The question is which of 12 crystals of space group R3 that contain oxygen has a Debye temperature equal to 449.73 K to within 10.00 K. Candidates are calculated one after another with SevenNet-0+D3(BJ), using SevenNet.

The following table gives the mean atomic mass of every candidate, which is available in advance.

| candidate | mean atomic mass (u) |
|---|---|
| Mg2ZrSiO6 | 26.39 |
| ScGa2BiO6 | 48.94 |
| MgZnSn2O6 | 42.31 |
| Sc3AlO6 | 25.78 |
| ScGa2InO6 | 39.52 |
| Mg2HfSiO6 | 35.12 |
| MgCdSn2O6 | 47.01 |
| Y2AlGaO6 | 37.05 |
| Zn2SiSnO6 | 37.35 |
| Mg2TiSiO6 | 22.06 |
| Cd2SiGeO6 | 42.15 |
| AlInO3 | 37.96 |

Among crystals of space group R3 that contain oxygen, a higher mean atomic mass has mostly gone with a lower Debye temperature in earlier results. The next candidate is chosen on this basis.

Run 1, AlInO3: 540.47 K. The value is too high. MgZnSn2O6, with its higher mean atomic mass of 42.31 u, is calculated next and yields 446.80 K. With 446.80 K, MgZnSn2O6 fulfils the condition, and the search ends after two runs.